**Search for a prescribed substitution energy among point defects in crystals that contain zinc**

Which of 10 point defects in crystals that contain zinc has a substitution energy of -1.00 eV, within 0.10 eV? We calculate the substitution energy one candidate at a time with SevenNet-0+D3(BJ) in SevenNet. From earlier calculations, the candidates have the following distances to the site's neighbours:

```
candidate   crystal structure                      defect  mean distance to neighbours (Å)
MgZn3O4                  P3m1   F-doped, cell of 32 atoms                           2.1734
Mg7ZnS8                  Cmmm  Ag-doped, cell of 48 atoms                           2.6610
RbZn4As3               P4/mmm  Sr-doped, cell of 32 atoms                           3.7630
ZnGeN2                    R3m   S-doped, cell of 28 atoms                           2.3196
MgZnGe2O6                  R3  Au-doped, cell of 40 atoms                           2.0765
ZnCdTe2                  P3m1  Al-doped, cell of 36 atoms                           2.6630
ZnCd5Se6                   R3  In-doped, cell of 24 atoms                           2.6603
MgZnO2                  P-4m2  Sn-doped, cell of 32 atoms                           2.2421
Cu2ZnSnSe4              I-42m  Ga-doped, cell of 40 atoms                           2.4419
Zn5CdTe5S                P3m1  In-doped, cell of 48 atoms                           2.7961
```

Guided by earlier results, in which point defects in crystals that contain zinc with a larger distance to the site's neighbours mostly show a lower substitution energy, the search proceeds accordingly.

The calculation begins with Al-doped ZnCdTe2 and yields 0.04 eV. Since the value lies above the target, we turn to In-doped Zn5CdTe5S, whose distance to the site's neighbours is larger at 2.7961 Å. It gives 0.00 eV. Too high. A larger distance to the site's neighbours is needed, so Sr-doped RbZn4As3 (distance to the site's neighbours 3.7630 Å) is calculated, giving -1.05 eV. The search stops here: this is the crystal sought.